In this example, the question is which of 12 point defects in crystals that contain phosphorus has a maximum gap near the Fermi level of 0.932 eV, within 0.040 eV. We calculate the maximum gap near the Fermi level for one candidate at a time, using PBEsol in GPAW 26.7.0.

From earlier calculations we already know the change in volume per atom of each candidate. The table lists them.

\begin{tabular}{lrrr}
\hline
candidate & crystal structure & defect & change in volume (\%) \\
\hline
Al4SbAs2P & Pm & Te-doped, cell of 32 atoms & 0.128 \\
Li2FeP2S6 & P312 & 16.7\% Te & 8.102 \\
Al4AsP3 & Pm & 6.25\% Ge & -0.039 \\
Li5PS4Cl2 & Amm2 & 6.25\% Bi & 2.086 \\
B12AsP & R3m & C-doped, cell of 56 atoms & -0.363 \\
ZnCdGe2P4 & I-4 & In-doped, cell of 32 atoms & 1.091 \\
AlInP2 & R3m & S-doped, cell of 28 atoms & 0.110 \\
Li3P & P6\_3/mmc & 12.5\% Ge, +2\% biaxial strain in the (0001) plane & 1.056 \\
MgGeP2 & I-42d & Bi-doped, cell of 32 atoms & 2.643 \\
Al2InP3 & I-4m2 & Ge-doped, cell of 30 atoms & -1.355 \\
Al2B3P5 & Cm & Ge-doped, cell of 30 atoms & 3.390 \\
Al2AsP & P-4m2 & N-doped, cell of 32 atoms & -4.046 \\
\hline
\end{tabular}

Among point defects in crystals that contain phosphorus, those with a larger change in volume per atom have mostly shown a smaller maximum gap near the Fermi level in earlier results. That rule guides the choice here.

The first candidate is S-doped AlInP2, and its maximum gap near the Fermi level comes out as 1.160 eV.

That is too high, so next is a crystal with a larger change in volume per atom: In-doped ZnCdGe2P4, at 1.091 %. It gives 0.918 eV.

Here we have found the crystal we wanted, after two runs.